Searching crystals that contain fluorine for a given volume per atom

Out of 13 crystals that contain fluorine, we want the one with a volume per atom of 11.5 Å³, give or take 0.7 Å³. Each candidate gets its own PBE run in VASP. The table lists the mean atomic mass for each candidate. We have those numbers already.

\begin{tabular}{lrr}
\hline
candidate & structure & mean atomic mass (u) \\
\hline
Pb3F2 & R-3m & 131.9 \\
TaOF & P4/nmm & 72.0 \\
Y2F & CdI2 type & 65.6 \\
KZnF3 & R-3m & 32.3 \\
RuBrF2 & P4mm & 54.7 \\
CuF2 & CdI2 type & 33.8 \\
YTe2F & P4/mmm & 90.8 \\
Na3OF & Pm-3m & 20.8 \\
Si4B5F & P4mm & 18.5 \\
V3F & P6\_3/mmc & 43.0 \\
BeHF3 & cubic perovskite & 13.4 \\
B3F2 & P-3m1 & 14.1 \\
SnF & P1 & 68.9 \\
\hline
\end{tabular}

We look at earlier results for crystals that contain fluorine. Those with a higher mean atomic mass mostly show a larger volume per atom. So we choose with that in mind. We start with Na3OF. Its volume per atom comes out at 17.1 Å³. Too high. So next we want a lower mean atomic mass. That's BeHF3, at 13.4 u. It gives 8.2 Å³. Draw a straight line through the last two results. Target at a mean atomic mass of about 16.1 u. So we take B3F2, whose mean atomic mass is 14.1 u. That gives 11.7 Å³. So this is the crystal we were looking for.